At which strain along [001] under uniaxial stress does the volume per atom of BaO2 (I4/mmm) reach 17.172 Å³, within 0.020 Å³? Calculations with PET-OMat-S in UPET 0.3.1 are used to find it. The available settings are -3, -2, -1 and 0 %, and runs at any other setting are not possible.

Run 1, at −3 %: 16.963 Å³. Because stretching a crystal usually gives it more volume, a value that is too low calls for a move toward −2 %. That run gives 17.061 Å³. A linear estimate from the last two runs puts the target near −0.9 %. The next run is at −1 %, the closest setting available, and gives 17.167 Å³. That meets the target of 17.172 Å³. Search complete.